The task is to find the thickness of a hydrogen-capped film with (110) faces at which GeSn (zinc blende) has an ionisation energy of 4.863 eV, to within 0.020 eV. Calculations with RPBE, performed in SIESTA 5.4.2, provide the answer. The crystal structures had been relaxed with PBE before these calculations. Runs are available at 4.4, 6.6, 8.8 and 11 Å and at no other settings.

At 6.6 Å, the calculation yields 4.581 eV. Too low so far. To find out which way the value moves, we try 11 Å and obtain 4.385 eV.

The value moved away from the target. The search therefore turns to 4.4 Å, on the other side, which gives 4.855 eV. This result lies within the tolerance of the target, and the search ends here.

The following table records each of the preceding runs, arranged in the order in which they were made.

```
thickness (Å)  ionisation energy (eV)
6.6                             4.581
11                              4.385
4.4                             4.855
```